For MnFeNi6 (P4/mmm), we search for the pressure that gives a maximum atomic spin moment of 3.061 μB within 0.007 μB, calculating each setting with WC in FLEUR MaX-R8.1. Each crystal structure was first relaxed with PBEsol, and the calculations started from these geometries. Keep in mind that calculations are available only at 0, 2.5, 5 and 10 GPa, so the answer has to be one of these settings.

The first run, at 0 GPa, gives 3.099 μB. Result of the first run, at an extreme setting: too high. Settings on one side are therefore excluded, and 2.5 GPa is run next. It gives 3.065 μB. That is within the tolerance, which ends the search after two runs.